# Selecting among crystals of three elements by volume per atom

We search 10 crystals of three elements for one with a volume per atom of 8.739 Å³. A deviation of up to 0.600 Å³ is accepted. Each candidate is calculated in turn with rev-vdW-DF2 in CP2K. Before the search, the mean atomic mass is known for all candidates. Here are the values.

```
candidate,structure,mean atomic mass (u)
Al2GaN3,I4/mmm,27.6
ZrVW,Imma,108.7
Zr2ZnPd,Heusler,88.6
Zr2TaC3,P-3m1,66.6
CuSnO2,P4mm,53.6
TiPdSi,half-Heusler,60.8
Pt4Se7S,P3m1,113.8
Ca2GaIn,Amm2,66.2
SiTeH2,P4/mmm,39.4
Bi2TeS2,R-3m,121.9
```

For crystals of three elements, earlier results link mean atomic mass and volume per atom. When the mean atomic mass is higher, the volume per atom is mostly larger as well. This guides the search.

The first crystal tried is Zr2TaC3. The result is 12.332 Å³.

The value lies above the target. So the next candidate should have a lower mean atomic mass. We take CuSnO2, whose mean atomic mass is 53.6 u. The result is 16.088 Å³.

Against the rule of thumb, CuSnO2 moved the value away from the target. The mean atomic mass is therefore not the only thing that matters. The search proceeds. Since the result is too high, the next candidate has a lower mean atomic mass. It is Al2GaN3, whose mean atomic mass is 27.6 u. The calculation gives 8.874 Å³.

The result lies within the tolerance. So this is the crystal sought.